Using PBE+D3(BJ) in VASP, I calculate the formation energy of 14 crystals that contain molybdenum one at a time until one gives −1.1877 eV/atom within 0.0300 eV/atom. The table gives the volume per atom of each candidate, taken from earlier calculations.

| candidate | structure | volume per atom (Å³) |
|---|---|---|
| TaMoSeS3 | P-3m1 | 18.646 |
| ReMoSe4 | P-6m2 | 19.424 |
| TiMoTeSe3 | P3m1 | 21.317 |
| ZrW2MoSe8 | P-6m2 | 20.827 |
| W3MoSe8 | Pmm2 | 19.837 |
| NbWMo2Se5S3 | Pm | 19.142 |
| TaMoSe2S2 | Pm | 18.976 |
| MoPF | P-6m2 | 14.580 |
| MoSnTeS3 | P3m1 | 21.285 |
| TaNbMo2S8 | Imm2 | 17.997 |
| VWMo2TeO7 | Cm | 13.150 |
| Mo2Sn2SeS7 | P3m1 | 19.810 |
| Ti3MoS8 | P-6m2 | 17.969 |
| ZrMoPBr | Pmm2 | 18.487 |

I chose candidates with this in mind: among crystals that contain molybdenum, earlier results show that the formation energy is mostly higher where the volume per atom is larger.

1. I start with VWMo2TeO7, whose formation energy comes out at −1.6933 eV/atom.
2. The result is too low. I move to a larger volume per atom and try Ti3MoS8 (17.969 Å³), which gives −1.1851 eV/atom.

So this crystal is the one I was looking for, found after two runs.